The search runs over 9 crystals that contain zirconium. The target formation energy is −0.5512 eV/atom, within 0.0900 eV/atom. One candidate at a time gets a PBE calculation in VASP 6.6.1. From earlier calculations, we already know the mean nearest-neighbour distance of each candidate. Here they are.

| candidate | structure | mean nearest-neighbour distance (Å) |
|---|---|---|
| K2ZrAl2O6 | R-3m | 1.952 |
| ZrTiH4 | C2/m | 1.954 |
| Zr4Co4Sb3P | P-43m | 2.577 |
| ZrTiGe2Se8 | Immm | 2.552 |
| ZrMnOsW | I-4m2 | 2.732 |
| Sr3ZrTi2O9 | P4/mmm | 2.144 |
| Zr3NbN4 | P4/mmm | 2.250 |
| ZrHfTaN3 | P2_1/m | 2.225 |
| ZrHfMo2Si4 | Pmm2 | 2.612 |

We can lean on earlier results for crystals that contain zirconium. In those, the formation energy is mostly higher where the mean nearest-neighbour distance is larger. So we pick candidates with that in mind.

The first candidate is ZrMnOsW. Its formation energy comes out at −0.0723 eV/atom. The value is above the target. Next comes a crystal with a smaller mean nearest-neighbour distance: ZrHfMo2Si4, at 2.612 Å. Its result is −0.3219 eV/atom. Fit a line through the two latest results. It suggests a mean nearest-neighbour distance of roughly 2.502 Å. Among the rest, ZrTiGe2Se8 is closest with 2.552 Å. That gives −0.5006 eV/atom. This is close enough to −0.5512 eV/atom. So this crystal is the one we wanted.